## Search over strain along [110] under uniaxial stress for a target band gap of BaTiO3 (cubic perovskite)

The question addressed is at which strain along [110] under uniaxial stress the band gap of BaTiO3 (cubic perovskite) reaches 1.757 eV, within 0.010 eV. This is answered by TPSS calculations in VASP. Prior to these calculations, all structures were relaxed with r2SCAN. Calculations can be carried out only at the following settings: -3.6, -2.4, -1.2 and 0 %.

A first run was made at 0 %, giving 1.865 eV. Since the first run, at an extreme setting, gave a value that was too high, the settings on one side only are left. The next run is made with -2.4 %, giving 1.784 eV. A straight line through the last two runs reaches the target at about -3.2 %. The nearest available setting, -3.6 %, was run next and gave 1.724 eV. The search is concluded without a suitable setting being found. The target, 1.757 eV, falls between the results for -3.6 % and -2.4 %, but both lie outside the tolerance. The best result is 1.784 eV, obtained with -2.4 %, and the target would be reached at about -2.9 % by linear interpolation.